## Locating a desired value of minimum direct gap among crystals of space group R-3m

Which of 10 crystals of space group R-3m comes to a minimum direct gap of 5.2 eV, within 0.1 eV, was determined through successive r2SCAN+rVV10 calculations in VASP 6.6.1, one candidate per run. The crystal structures used in these calculations had previously been relaxed with r2SCAN.

The table below gives the known mean atomic mass of every candidate.

| candidate | mean atomic mass (u) |
|---|---|
| Al2CO | 20 |
| ZrPbN2 | 82 |
| Sn2SeS3 | 69 |
| SnSiO4 | 35 |
| ZrTiO4 | 34 |
| ZrHfO4 | 56 |
| Pb4TeS3 | 132 |
| CaZrN2 | 40 |
| ZrSiO4 | 31 |
| MgCN2 | 16 |

In earlier results for crystals of space group R-3m, the minimum direct gap mostly falls as the mean atomic mass rises, and this relation guided which candidate came next.

A calculation for CaZrN2, the first candidate, yields 1.5 eV.

The result lies below the target, and the search moves to a lower mean atomic mass. For MgCN2 (16 u) the calculation yields 5.1 eV.

Its result meets the target of 5.2 eV within the tolerance, which identifies it as the crystal sought.